For Ti3AlC (Pm-3m), the density depends on the pressure. The aim is to find the setting that gives 4.422 g/cm³ within a tolerance of 0.007 g/cm³, and PBEsol calculations in VASP are used for this. It is assumed that runs are possible at 0, 2, 4 and 6 GPa and at no other settings.

A first run is made at 0 GPa, and a value of 4.269 g/cm³ is obtained.
The next setting is fixed by the observation that pressure raises the density. As the present value is too low, the run is made at 2 GPa. It gives 4.321 g/cm³.
Drawing a straight line through the two most recent results places the target at about 5.9 GPa. The calculation is carried out at 6 GPa, the setting closest to this, giving 4.419 g/cm³.
Since this lies within the tolerance, no further run is needed.